Finding a set longitudinal speed of sound among crystals of space group Cm that contain sulfur

Among 14 crystals of space group Cm that contain sulfur, which one has a longitudinal speed of sound of 4.97 km/s, within 0.07 km/s? PET-MAD-S 1.6 calculations in UPET 0.3.1 are run for one candidate at a time. Volume per atom for each candidate, from earlier calculations:

| candidate | volume per atom (Å³) |
|---|---|
| Zn10TeSe8S | 22.934 |
| Cd10TeSe8S | 29.054 |
| Hf2Pt2SeS7 | 21.871 |
| Cu2HgSiSe3S | 21.683 |
| ZnCd4SeS4 | 24.730 |
| Be6Te5S | 21.094 |
| Mg4Te3S | 30.602 |
| SnPb5Se3S3 | 27.825 |
| ZnAg2SnSe3S | 25.401 |
| Sn2Pb4TeSe2S3 | 28.925 |
| Zn2AlAgSeS3 | 21.166 |
| Hg10TeSe8S | 29.938 |
| Ge3TeSeS | 24.556 |
| Hg4Se3S | 28.886 |

For crystals of space group Cm that contain sulfur, earlier results indicate that the longitudinal speed of sound is mostly lower where the volume per atom is larger. The search uses this to decide which candidate to try.

The search starts with Hg4Se3S. The result is 2.93 km/s.

This is too low. The next candidate is Be6Te5S, whose volume per atom is smaller, at 21.094 Å³. It gives 4.99 km/s.

This is the crystal searched for. The search ends.